LDA calculations in GPAW 26.7.0 are used to find, among 14 films with (010) faces, one with a work function of 3.986 eV. A result within 0.060 eV counts as a match. Candidates are calculated one by one.

For each candidate, the mean nearest-neighbour distance is known from earlier calculations. The values follow.

```
candidate       crystal structure                   film  mean nearest-neighbour distance (Å)
CaHfSi2(010)                 Amm2                  8.0 Å                                2.592
NiPdSi2(010)               Pmn2_1                 10.7 Å                                2.311
TiTaAl4(010)                 Amm2                  7.7 Å                                2.708
NiGe(010)                    Pnma                  5.1 Å                                2.283
Nb2S5(010)                   Pmmn                  7.5 Å                                2.263
AuSe(010)                    C2/m                  7.5 Å                                2.495
ZrTiSi2(010)               P2_1/m                  3.7 Å                                2.501
TaNbN2(010)                  Imm2                  7.2 Å                                2.083
Ga2InAs3(010)                Imm2                  6.1 Å                                2.464
TiNbO4(010)                  Cmmm                  6.7 Å                                1.891
LiMg2Sn(010)                   Cm                  5.0 Å                                2.910
Ti2Si2GeC(010)                  –  8 Å, C at the surface                                2.333
TiSiGe(010)                  Fdd2                  6.4 Å                                2.569
WMo2(010)                    Cmmm                 19.8 Å                                2.663
```

For films with (010) faces, the work function mostly falls as the mean nearest-neighbour distance rises. Earlier results show this. The choice of the next candidate follows it.

The search starts with NiPdSi2(010). The result is 4.949 eV. This is too high. A crystal with a larger mean nearest-neighbour distance is next: TiTaAl4(010), with 2.708 Å. It gives 4.548 eV. Above the target. The search turns to LiMg2Sn(010), whose mean nearest-neighbour distance is 2.910 Å, a larger value. Its result is 3.632 eV. Search closed without a match after three runs. The results so far and the search rule put the wanted mean nearest-neighbour distance between 2.708 Å and 2.910 Å. No untried candidate has a mean nearest-neighbour distance in that interval. The closest result was that of LiMg2Sn(010), at 3.632 eV.